We are looking for a crystal among 11 crystals of space group R-3 with a band gap of 3.1 eV, give or take 0.2 eV. Each candidate is calculated in turn with LDA in SIESTA 5.4.2. From previous calculations, we already know the volume per atom of every candidate. They are listed below.

```
candidate,volume per atom (Å³)
MoSn2Se6,23.609
Al2O3,8.719
LiTaO3,10.653
TiZnBr6,24.173
Li8PtO6,8.143
MgSnSe3,24.246
TiZnI6,31.301
Cu2IrReN6,9.897
CaMgC2O6,10.190
TiZnCl6,20.055
CdTiO3,11.430
```

The choice is guided by a trend seen in earlier results for crystals of space group R-3: the ones with a larger volume per atom mostly have a smaller band gap.

Starting with CaMgC2O6, we get 4.9 eV. That is too high, so we pick a crystal with a larger volume per atom next: TiZnCl6, whose volume per atom is 20.055 Å³. It gives 1.6 eV. That is too low. The next candidate, CdTiO3, has a smaller volume per atom (11.430 Å³) and gives 3.0 eV. This crystal meets the target of 3.1 eV within the tolerance, and the search ends.